## A crystal with the wanted band gap among crystals of space group C2/m

Question: which of 11 crystals of space group C2/m has a band gap of 0.870 eV, within 0.200 eV? The band gap is calculated for one candidate at a time, with AM05 in VASP 6.6.1. All calculations start from structures relaxed with r2SCAN. Listed below is the mean atomic mass of every candidate, known in advance.

```
candidate   mean atomic mass (u)
Si2Sn                       58.3
NiCuAg2Sn4                 101.6
SnO2                        50.2
Lu2Si2O7                    47.1
Si2Ge                       42.9
HfTi2N3                     52.7
ZrO2                        41.1
Pd3PtSi8                    61.6
Ti3TaMn4                    68.0
ZrSi2GeO8                   29.0
Ca2LaTaO6                   49.6
```

Guide for the choice: in earlier results for crystals of space group C2/m, a higher mean atomic mass mostly comes with a smaller band gap. First candidate: Ca2LaTaO6, with a band gap of 3.416 eV. To bring the value down, Ti3TaMn4 is chosen (mean atomic mass 68.0 u, higher). Result: 0.000 eV. Linear estimate: target at a mean atomic mass near 63.3 u. Of the remaining candidates, Pd3PtSi8 at 61.6 u comes closest. Result: 0.000 eV. The result lies below the target. The next candidate therefore has a lower mean atomic mass: HfTi2N3, at 52.7 u, which gives 0.000 eV. To bring the value up, SnO2 is chosen (mean atomic mass 50.2 u, lower). Result: 1.171 eV. Nothing found. The rule and the results so far put the wanted mean atomic mass between 50.2 u and 52.7 u. No candidate left untried lies in that window. Nearest was SnO2, at 1.171 eV.